## Target gap between filled and empty levels for LaScSi2O7 (C2) through adjustment of the share of O replaced by N

For LaScSi2O7 (C2), we search for the share of O replaced by N that brings the gap between filled and empty levels to 1.10 eV within 0.08 eV. Each run is a PBE calculation in VASP. We can run the calculation at 0, 4.76, 7.14 and 14.29 %, and at no other setting.

The first run, at 14.29 %, gives 0.87 eV.

Since the first run, at the very edge of the range, fell short of the target, the search could only move one way. The run at 7.14 % followed and returned 0.89 eV.

We moved in the right direction, but not far enough. The next run is at 0 %, further on, and gives 4.58 eV.

The runs at 0 % and 7.14 % fall on either side of the target. We therefore run at 4.76 %, between them, and get 1.09 eV.

The result lies within the tolerance, which completes the search after four runs.

Interpolation between the runs puts exactly 1.10 eV at roughly 4.75 %.